I look among 15 crystals that contain antimony for one with a minimum direct gap of 5.123 eV within 0.100 eV, calculating each candidate in turn with G0W0@PBE in ABINIT 10.8.3. I used structures that had been relaxed beforehand with PBEsol. Each candidate's mean atomic mass is known beforehand and appears below.

```
candidate	structure	mean atomic mass (u)
Sr3SbN	Pm-3m	79.73
GaAlSb2	P3m1	85.06
Na3Sb	Fm-3m	47.68
BSbO4	I-4	32.76
KSnSb	P6_3mc	93.19
Al2SbAs	P-4m2	62.66
Ca3SbAs	Pm-3m	63.38
NaBeSb	P6_3/mmc	51.25
Li3Sb	Fm-3m	35.65
Al3SbAs2	P3m1	58.76
Rb2Ca2SbAs	P4mm	74.63
LiBeSb	P4/nmm	45.90
TlSbI4	Cmmm	138.96
LiZnSb	P6_3mc	64.69
Ga3SbAsP	Cm	72.80
```

I chose candidates with this in mind: among crystals that contain antimony, earlier results show that the minimum direct gap is mostly smaller where the mean atomic mass is higher. The first candidate is TlSbI4, with a minimum direct gap of 1.305 eV. Since the value is below the target, I choose Al3SbAs2, whose mean atomic mass is lower at 58.76 u. Its result is 1.319 eV. That is too low, so I take a crystal with a lower mean atomic mass next: BSbO4, with 32.76 u. It gives 5.170 eV. It matches the target of 5.123 eV, so the search ends with this crystal.